Picking one of the crystals of space group R3 that contain nitrogen by its density

This search covers 12 crystals of space group R3 that contain nitrogen. The target is a density of 13.4 g/cm³, within 0.3 g/cm³. We run SevenNet-0 in SevenNet for one candidate at a time. The mean atomic mass of each candidate is already known. It is listed below.

```
candidate,mean atomic mass (u)
ZrHf3WMoN6,82.54
Hf3Si3N8,52.27
Ga5InN6,45.62
Mg2Ge2N3Cl3,34.22
Hf3Ge3N8,61.82
Si3Ge3N8,29.59
TaWMoN3,83.79
Cd2Ge2Br3N3,65.18
Ga2InN3,49.38
Cd2Ge2I3N3,79.28
Ge3Sn3N8,49.01
ZrHf3W2N6,89.87
```

Earlier results for crystals of space group R3 that contain nitrogen show a pattern. Those with a higher mean atomic mass mostly have a higher density. This guides our choice.

1. The first candidate is TaWMoN3. The calculation gives 13.0 g/cm³.
2. This falls short. We try ZrHf3W2N6, with a higher mean atomic mass of 89.87 u. It gives 13.3 g/cm³.

So this crystal is the one we wanted. We stop.